# Selection of a crystal with a given refractive index from crystals that contain oxygen

A refractive index of 2.321, within 0.020, is looked for among 10 crystals that contain oxygen. Candidates are calculated singly with PBE in Quantum ESPRESSO. Prior to these calculations, the structures were relaxed with PBEsol.

From earlier calculations, the following values of minimum direct gap are available for the candidates:

\begin{tabular}{lrr}
\hline
candidate & structure & minimum direct gap (eV) \\
\hline
LiNbO3 & R3c & 3.55 \\
Ba2YTaO6 & Fm-3m & 3.53 \\
Mg2ZnO3 & P-3m1 & 3.26 \\
KNO2 & Cm & 2.60 \\
CaTiO3 & cubic perovskite & 2.43 \\
KTaO3 & cubic perovskite & 2.85 \\
CO2 & P3\_121 & 6.44 \\
Mg4TiSiO8 & F-43m & 4.70 \\
BaSrTi2O6 & Amm2 & 2.32 \\
GaCuO2 & P6\_3/mmc & 1.74 \\
\hline
\end{tabular}

The candidates were chosen with the help of a trend seen in earlier results for crystals that contain oxygen: where the minimum direct gap is larger, the refractive index is mostly lower.

BaSrTi2O6 is calculated first, and its refractive index comes out as 2.461. Too high a value is found, so the search moves to a larger minimum direct gap. For KTaO3, with 2.85 eV, 2.314 is obtained. This crystal matches the target of 2.321 within the tolerance and is taken as the result of the search.